Adjustment of the strain normal to the plane of Li2PbAsN (P4/mmm) by variation of biaxial strain in the (001) plane

The target is a strain normal to the plane of 0.23 % ± 0.05 % for Li2PbAsN (P4/mmm). The biaxial strain in the (001) plane is varied, and each setting is evaluated with optB88-vdW in SIESTA. No settings other than -1, -0.5, +0.5 and +1 % are accessible in the calculations.

The search was started at +0.5 %, where a value of -0.23 % was obtained. Because a crystal that is stretched in a plane usually gets thinner across it, a result that is too low indicates on which side the next setting lies. -0.5 % was therefore run, giving 0.23 %. At -0.5 %, the result of 0.23 % satisfies the target of 0.23 %. In total, two runs were needed.